The aim is to find, among 9 crystals of space group Imm2, one with a minimum direct gap of 2.59 eV (tolerance 0.07 eV). Each candidate is calculated in turn with PBEsol in Quantum ESPRESSO.

Mean atomic mass is available for all candidates beforehand:

```
candidate,mean atomic mass (u)
AgAu3Bi4O8,103.9
ZnCd2SeS2,72.2
Sc2Al2GaP5,36.8
Sc2Al2GaAs5,58.8
Al3Ga2AsP4,41.9
Sc2Al2GaN5,28.4
Cd5TeSe4,100.6
NaNO2,17.2
B3SbP2,36.0
```

In crystals of space group Imm2, the mean atomic mass and minimum direct gap have mostly moved in opposite directions in earlier results: a higher mean atomic mass, a smaller minimum direct gap. That is used to pick the next candidate.

First candidate: Al3Ga2AsP4, with a minimum direct gap of 1.43 eV. Below target, so the next candidate has a lower mean atomic mass: NaNO2 at 17.2 u. It gives 2.57 eV. This crystal meets the target within the tolerance. Total: two runs.